**Locating a crystal with a set transverse speed of sound among crystals that contain tellurium**

Which of 11 crystals that contain tellurium has a transverse speed of sound of 1.62 km/s, within 0.04 km/s? Candidates are run in turn with PET-OMAD-S in UPET. The candidates and their volumes per atom, as obtained in earlier calculations, are listed here.

```
candidate     structure  volume per atom (Å³)
NaLiHgTe2         P-4m2                30.175
Mg2Hg2Te2SeS       Pmm2                29.517
SnPb4Te5         I4/mmm                32.976
Zn3TeS2            P3m1                21.998
CdPtTeSe         P4/mmm                21.677
AgTe2Se          I4/mmm                24.997
CdCu2SnTeSe3       Aem2                25.284
Pb6TeSe2S3         C2/m                27.866
PtPbTeSe            R3m                24.228
Zn4TeSeS2         I-42m                22.014
Cd4Te3Se           Amm2                32.669
```

Earlier results for crystals that contain tellurium show that those with a larger volume per atom mostly have a lower transverse speed of sound. This guides the choice of candidates. The first candidate is CdPtTeSe. Its transverse speed of sound comes out as 1.69 km/s. The value exceeds the target. Next is Zn4TeSeS2, which has a larger volume per atom (22.014 Å³). Result: 2.41 km/s. Against the rule of thumb, the result for Zn4TeSeS2 increased the distance to the target. Volume per atom does not account for everything, so further candidates are calculated. Since the result is above target, NaLiHgTe2 is chosen for its larger volume per atom of 30.175 Å³. It gives 1.48 km/s. The last two results, joined by a straight line, point to a volume per atom of roughly 28.946 Å³. Next: Mg2Hg2Te2SeS (29.517 Å³), result 1.42 km/s. Contrary to the guiding rule, Mg2Hg2Te2SeS is further from the target. Other factors besides volume per atom are involved, and the search goes on. Since the result is below target, Pb6TeSe2S3 is chosen for its smaller volume per atom of 27.866 Å³. It gives 1.61 km/s. This is the crystal that was looked for, and the search ends.